The task is to identify, from 12 crystals that contain niobium, a crystal whose density of states near the Fermi level equals 1.036 states/eV per atom within 0.030 states/eV per atom. I proceed candidate by candidate, calculating the density of states near the Fermi level with PBEsol in FLEUR MaX-R8.1. The geometries come from an earlier relaxation with r2SCAN.

For each candidate the mean atomic mass is already known. It is listed in the following table.

```
candidate   structure  mean atomic mass (u)
ZrNbCN            R3m                 52.54
Zr4NbN5          R-3m                 52.78
NbS         NiAs type                 62.48
TiNbSi          P-62m                 56.29
TiNbIr6         P-6m2                161.76
TaNbCo5Ru        Pmm2                 83.70
NbW              Amm2                138.37
NbCo          WC type                 75.92
Nb3In          P4/mmm                 98.38
ZrNbC2           R-3m                 52.04
Ti2NbSi2Ge       P2/m                 52.91
NbPt        NiAs type                143.99
```

For crystals that contain niobium, previous results indicate that the density of states near the Fermi level is mostly higher when the mean atomic mass is higher. This tells me which candidate to take next.

The search starts with Nb3In. Its density of states near the Fermi level is 0.651 states/eV per atom.

As the value is too low, I went on to NbPt, whose mean atomic mass of 143.99 u is higher. The calculation gives 1.022 states/eV per atom.

This is the crystal I was looking for, so the search ends here, after two runs.